Sought: the pressure at which the mean nearest-neighbour distance of TiTa2NbO8 (Immm) reaches 1.991 Å, within 0.001 Å. This is answered by calculations with PBEsol in SIESTA 5.4.2. Runs can be performed at the following settings only: 0, 2, 4 and 6 GPa.

At 0 GPa, the first result is 2.011 Å. The value so far is too high. Since pressure usually brings the atoms closer together, 4 GPa was run next. It gave 1.997 Å. A linear estimate from the last two runs puts the target near 5.7 GPa. The closest setting available is 6 GPa, which gives 1.991 Å. The target is reached within the tolerance, and the search is stopped.